**Searching crystals that contain hafnium for a wanted maximum zone-centre phonon frequency without LO shift**

Suppose we need a maximum zone-centre phonon frequency without LO shift of 627.5 cm⁻¹, within 10.0 cm⁻¹, and have 12 crystals that contain hafnium to choose from. Using PET-OMat-S in UPET, we calculate the maximum zone-centre phonon frequency without LO shift of one candidate after another. This table lists the known mean atomic mass of each candidate.

```
candidate    structure  mean atomic mass (u)
HfW5N6           P-6m2                    98
ZrHf2VO8          Cmmm                    52
Hf2TiCN2         P-3m1                    74
ZrHf2C2N          P3m1                    81
BaHfPCl            R3m                    96
Hf2VMoN4          P4mm                    70
HfNbCrN3          I4mm                    61
HfTa2Nb2N5        R-3m                    80
Hf5NbN6           C2/m                    89
Hf2CoNi3Si4         Cm                    70
HfTi2C2N          I4mm                    52
HfAl3Co4         Im-3m                    62
```

Earlier results for crystals that contain hafnium show that those with a higher mean atomic mass mostly have a lower maximum zone-centre phonon frequency without LO shift. We use this to guide the choice. Candidate one is HfNbCrN3, and its maximum zone-centre phonon frequency without LO shift is 690.4 cm⁻¹. That is too high, so the next crystal should have a higher mean atomic mass: Hf2VMoN4, with 70 u. It gives 642.9 cm⁻¹. A linear estimate from the last two results points to a mean atomic mass near 73 u. The closest remaining candidate is Hf2TiCN2, at 74 u, which gives 619.1 cm⁻¹. That is close enough to the target of 627.5 cm⁻¹, so this crystal is the answer.